**On locating a prescribed effective electron mass among crystals that contain aluminium**

The aim is to identify, among 8 crystals that contain aluminium, one with an effective electron mass of 0.727 mₑ within 0.010 mₑ. The candidates are calculated one after the other with r2SCAN in the unnamed code. For each candidate, the band gap has already been calculated. The values are given below.

| candidate | structure | band gap (eV) |
|---|---|---|
| Al3GaInAs5 | R3m | 0.9 |
| AlGaIn2Se3S3 | P1 | 0.7 |
| AlGaInP3 | P6_3mc | 1.4 |
| Al2Ag2Se3S | C2 | 2.0 |
| SrHfAl2O6 | R32 | 4.4 |
| AlGaHgSe4 | I-4 | 1.8 |
| Al2Ga3InAs6 | P31m | 0.9 |
| AlGaO3 | I4/mcm | 1.1 |

Among crystals that contain aluminium, earlier results indicate that the effective electron mass is mostly larger where the band gap is larger. The candidates are selected with this in mind.

A value of 0.076 mₑ results for Al2Ga3InAs6, the first candidate. A crystal with a larger band gap is needed because the last value is too low. The choice falls on SrHfAl2O6 (band gap 4.4 eV), which gives 0.732 mₑ. Since this value lies within the tolerance, the crystal is identified as the one that was sought, two runs having been made in all.